**Screening films that contain copper for a chosen value of electron affinity**

We search 11 films that contain copper for an electron affinity of 3.92 eV, within 0.07 eV, calculating one candidate at a time with r2SCAN in VASP. Each candidate has already had its band gap calculated, and these earlier results are summarised below.

| candidate | crystal structure | film | band gap (eV) |
|---|---|---|---|
| SrCuSb(11-20) | P6_3/mmc | 4.5 Å | 1.4 |
| GaCuSe2(110) | I-42d | 4.0 Å | 2.3 |
| CuRhO2(11-20) | R-3m | 9.2 Å | 0.2 |
| InCd2CuS4(100) | I-42m | 5.6 Å | 1.3 |
| Cu2SiTe3(100) | Imm2 | 4.2 Å | 0.9 |
| CuI(110) | zinc blende | 10.6 Å | 2.0 |
| GaCuS2(110) | I-42d | 5.6 Å | 1.2 |
| InCuSe2(110) | I-42d | 8.2 Å | 0.9 |
| CaCu2O3(100) | Pmmn | 4.1 Å | 0.3 |
| CuAsS(100) | Pnma | 11.3 Å | 0.3 |
| LaCuSO(100) | P4/nmm | 5.9 Å | 1.1 |

Among films that contain copper, a larger band gap has mostly gone together with a smaller electron affinity in earlier results. This trend, which we apply only within films that contain copper, guides our choice. The search starts with CuRhO2(11-20), for which the result is 4.45 eV. The result is too high, so we pick Cu2SiTe3(100), which has a larger band gap of 0.9 eV. Its calculation gives 3.87 eV. The search is thus finished after two runs, since this crystal is the one we set out to find.